## Searching crystals of space group P4/mmm for a given density

The question is which of 10 crystals of space group P4/mmm has a density of 5.377 g/cm³, within 0.200 g/cm³. The density is calculated with MACE-MPA-0 in MACE 0.3.16, for one candidate at a time. The mean atomic mass is already known for all candidates. It is given in the table below.

| candidate | mean atomic mass (u) |
|---|---|
| Sr3Ti2RuO9 | 40.24 |
| Ba2HfTiO6 | 59.70 |
| NiCu2Hg | 96.59 |
| CaCdAsH | 57.10 |
| CuAgPt2 | 140.39 |
| MnCuAg2 | 83.56 |
| MnAlCo2 | 49.95 |
| Yb2SO | 98.54 |
| NaTi2BiO6 | 42.37 |
| K3Ta2NbSe9 | 85.52 |

Among crystals of space group P4/mmm, the mean atomic mass and the density mostly rise together. So a higher mean atomic mass points to a higher density. This guides the next choice. First, Ba2HfTiO6 is calculated. The result is 7.070 g/cm³. This is too high. So the next candidate should have a lower mean atomic mass. It is NaTi2BiO6, with a mean atomic mass of 42.37 u. It gives 5.915 g/cm³. This lies above the target. A crystal with a lower mean atomic mass is tried next: Sr3Ti2RuO9, at 40.24 u. The result is 5.396 g/cm³. This crystal is the one sought. The search took three runs.